# Finding the pressure that gives MgZnO2 (P3m1) a chosen density

The task is to find the pressure that brings the density of MgZnO2 (P3m1) to 4.386 g/cm³, within 0.030 g/cm³. Each run is a PBEsol calculation in VASP. Only the settings 0, 4, 8 and 16 GPa are open to us.

The search starts at 0 GPa, which gives 4.261 g/cm³. At this point the value is too low. A known fact helps here: pressure raises the density. It points the search toward 4 GPa. The value for 4 GPa is 4.384 g/cm³. This falls within the tolerance. No further runs are needed.